Question: at which strain along [001] under uniaxial stress does the band gap of Al3InSbP3 (Pmm2) reach 1.42 eV, within 0.01 eV? Calculations with HSE06@PBE in GPAW answer it. Structures: relaxed first with r2SCAN, a separate method. The set of possible settings is fixed. It consists of -1, 0, +1 and +2 %.

First run: -1 %, giving 1.58 eV.

The first run used a setting at one end of the range. Its result was too high. Only settings on one side remain. The next run uses 0 % and gives 1.53 eV.

The last two runs define a straight line. It hits the target near +2.2 %. The run at +2 %, the nearest setting, gives 1.42 eV.

This lies within the tolerance. The search ends.